The aim is to find the biaxial strain in the (100) plane at which Bi2TeO2 (I4/mmm) reaches a density of 9.136 g/cm³, to within 0.010 g/cm³. We use r2SCAN calculations, run in VASP. We can only run the calculation at 0, +0.8, +1.6 and +2.4 %.

The first run, at 0 %, gives 9.408 g/cm³.

So far the result is too high. We know that stretching a crystal usually lowers its density, and that points the search toward +1.6 %. The run with +1.6 % gave 9.223 g/cm³.

The linear estimate from the last two runs is about +2.35 %. The nearest setting we can use is +2.4 %, and it gives 9.132 g/cm³.

That is within the tolerance, so the search stops here.